The aim is to find the biaxial strain in its plane at which the minimum direct gap of Ge2SeS (single layer) reaches 1.35 eV, within 0.01 eV. Calculations with rev-vdW-DF2 in VASP are used to answer this. Only the settings 0, +0.5, +1 and +2 % were available for the runs.

A first calculation at +1 % returns 1.37 eV. This is too high, and a single run does not show which direction to go, so a second run is made at 0 %. It gives 1.31 eV. From the last two runs, a linear estimate puts the target at about +0.67 %. The closest setting available is +0.5 %, and there the result is 1.34 eV. This is within the tolerance of the target, so the search ends here.

The runs discussed above are summarized below, listed in the sequence in which they were made.

```
strain (%)  minimum direct gap (eV)
1                              1.37
0                              1.31
0.5                            1.34
```